The aim is to find, among 16 crystals of space group P4/mmm that contain sulfur, a crystal whose mean nearest-neighbour distance is 2.882 Å within 0.020 Å. We calculate one candidate after another, using PET-OMat-S in UPET 0.3.1. Each candidate comes with a known mean atomic mass, as listed below.

| candidate | mean atomic mass (u) |
|---|---|
| NaCu4S3 | 47 |
| Ba2CeMoS6 | 70 |
| RbCu4S3 | 54 |
| WSO2 | 62 |
| ZnPbS2 | 84 |
| Cd3SnTe2S2 | 97 |
| Ba2CeCrS6 | 66 |
| Cd2SO | 68 |
| KGdRu2S6 | 59 |
| ZnHgSeS | 94 |
| CdPbSeS | 108 |
| Cu4As2S | 62 |
| Hg2TeS | 140 |
| Ca2SeS | 48 |
| ZnCoSn2S4 | 61 |
| GaTlSeS | 96 |

To choose the next candidate, we rely on a trend seen in earlier results for crystals of space group P4/mmm that contain sulfur: a higher mean atomic mass mostly comes with a larger mean nearest-neighbour distance. Our first choice is RbCu4S3. Its mean nearest-neighbour distance is 2.470 Å. Since this falls short, the next candidate should have a higher mean atomic mass. We take GaTlSeS, with 96 u, and get 2.790 Å. The straight line through the last two results meets the target at a mean atomic mass of about 108 u, so CdPbSeS, with 108 u, comes next. It gives 2.923 Å. A straight line through the last two results puts the target at a mean atomic mass of about 104 u. Of the candidates left, Cd3SnTe2S2 comes nearest (97 u), and it gives 2.879 Å. This crystal meets the target of 2.882 Å within the tolerance, which ends the search after four runs.